The question was at which strain along [110] under uniaxial stress the volume per atom of Pd8PI (P-4) reached 16.888 Å³, within 0.008 Å³. We answered it with PBE calculations in CP2K. The answer had to come from runs at -2, -1, 0, +1 and +2 %. Those were the only settings allowed.

A first run at +1 % came out at 16.971 Å³. The current value was too high. The next step followed from the fact that stretching a crystal usually gives it more volume. We chose 0 %. It gave 16.927 Å³. A linear estimate put the target at about -0.9 %. The next run used -1 %, the nearest setting. Result: 16.888 Å³. This lay within the tolerance of the target, so we stopped.